### Finding the biaxial strain in the (010) plane at which SiGeN2O (P2_1) reaches a target band gap

For SiGeN2O (P2_1), the biaxial strain in the (010) plane is sought at which the band gap comes to 3.758 eV, with a tolerance of 0.020 eV. Each run is a PBEsol calculation in VASP. Calculations are available only at -1.5, -0.75, 0, +0.75 and +1.5 %.

Beginning at 0 %, the calculation returns 3.796 eV. Since the result is too high and its dependence on the setting is not yet known, a second run follows at −0.75 %. It yields 3.859 eV. A straight line through the previous two results crosses the target at about +0.45 %. Taking the nearest available setting, +0.75 %, yields 3.697 eV. No available setting meets the tolerance. The results for 0 % and +0.75 %, which are neighbours, bracket the target of 3.758 eV without reaching it. Of the two, 0 % comes closest at 3.796 eV. Linear interpolation places the target at about +0.29 %.